### Determination of the pressure that sets the lattice parameter a of LaScAl2O6 (P4/mmm)

At which pressure does the lattice parameter a of LaScAl2O6 (P4/mmm) come to 3.654 Å, to within 0.004 Å? Calculations with PET-OMat-S in UPET 0.3.1 are used to find out. Only the settings 0, 5, 10 and 15 GPa can be run.

At 0 GPa, the calculated value is 3.734 Å. The current result is too high. Since pressure usually shortens the lattice parameters, the next run uses 5 GPa, on the side this indicates. It gives 3.704 Å. The linear estimate is 13.3 GPa. The next run is therefore at 15 GPa, and it gives 3.653 Å. The result is within the tolerance, so no further runs are needed. Total: three runs.

All runs are summarised below in the order of execution.

```json
[
  {"pressure (GPa)": 0, "a (Å)": 3.734},
  {"pressure (GPa)": 5, "a (Å)": 3.704},
  {"pressure (GPa)": 15, "a (Å)": 3.653}
]
```